Which of 10 crystals of space group I-4m2 has a shear modulus of 13.64 GPa, within 2.00 GPa? The shear modulus is calculated for one candidate at a time with SevenNet-0 in SevenNet. The table below lists the volume per atom of the candidates, as obtained in earlier calculations.

<table>
<tr><th>candidate</th><th>volume per atom (Å³)</th></tr>
<tr><td>AlGa2P3</td><td>20.9</td></tr>
<tr><td>TaSi4Ge5</td><td>22.3</td></tr>
<tr><td>TiAl2Ag</td><td>16.5</td></tr>
<tr><td>TaInSi2O8</td><td>10.9</td></tr>
<tr><td>InAu2Pd</td><td>18.0</td></tr>
<tr><td>Hf2SiSnO8</td><td>12.2</td></tr>
<tr><td>SrMnNiAs2</td><td>19.2</td></tr>
<tr><td>NbSi2BiO8</td><td>12.0</td></tr>
<tr><td>Ga5AsP4</td><td>21.3</td></tr>
<tr><td>Ga2CuPSe2</td><td>21.9</td></tr>
</table>

Earlier results for crystals of space group I-4m2 show a tendency for the shear modulus to be lower when the volume per atom is larger. This is used to guide the selection. The first candidate is TiAl2Ag, with a shear modulus of 16.51 GPa. Because this is too high, the search moves to InAu2Pd, a crystal with a larger volume per atom of 18.0 Å³. Its result is 12.93 GPa. No further crystals need to be examined, since this one meets the target within the tolerance.